## Search over biaxial strain in its plane for a set ionisation energy in BiIO (single layer)

This search looks for the biaxial strain in its plane giving BiIO (single layer) an ionisation energy of 6.723 eV, with a tolerance of 0.008 eV. Each run is an r2SCAN calculation in GPAW. For reference, the available settings are 0, +0.75, +1.5 and +2.25 %, and no others.

At 0 % the calculation returns 6.607 eV.

Value too low on the first run, at the limit of the range. With only one side left to try, +1.5 % is the obvious next step. It returns 6.718 eV. That is within the tolerance of the target, so the search stops here after two runs.